# Tuning the minimum direct gap of AlGa5Se6 (single layer) by biaxial strain in its plane

For AlGa5Se6 (single layer), we seek the biaxial strain in its plane at which the minimum direct gap equals 2.21 eV within 0.03 eV, using r2SCAN calculations in VASP 6.6.1. Before these calculations, all structures were relaxed with PBE. For reference, the available settings are -1.5, -0.75, 0, +0.75 and +1.5 %, and no others.

The first run, at −1.5 %, gives 2.84 eV. A value above the target at the outermost setting leaves settings on one side only. The next, 0 %, yields 2.48 eV. The last step went the right way but not far enough, so the next run is at +0.75 %, further on. It gives 2.31 eV. A linear estimate from the last two runs puts the target near +1.19 %. The closest setting that can be used is +1.5 %, and it gives 2.15 eV. Neither +0.75 % nor +1.5 % gives a result within the tolerance, although the target of 2.21 eV lies between them and they are neighbours. The closer of the two is +1.5 %, at 2.15 eV. Linear interpolation puts the target at about +1.22 %.